# Finding the strain along [001] under uniaxial stress that gives BiO2 (C2/c) the wanted density

The task is to find the strain along [001] under uniaxial stress at which the density of BiO2 (C2/c) reaches 9.305 g/cm³, within 0.010 g/cm³. We answer this with PBEsol calculations in the unnamed plane-wave code. The settings we are able to run are 0, +1, +2 and +3 %, and no others.

Starting at 0 %, we obtain 9.443 g/cm³. A value that is too high has to be corrected, and because stretching a crystal usually lowers its density, the correction means going to +1 %. That run gives 9.384 g/cm³. A straight line through the last two runs reaches the target at about +2.3 %. The nearest setting available is +2 %, which gives 9.310 g/cm³. This value is close enough to the target, and we stop after three runs.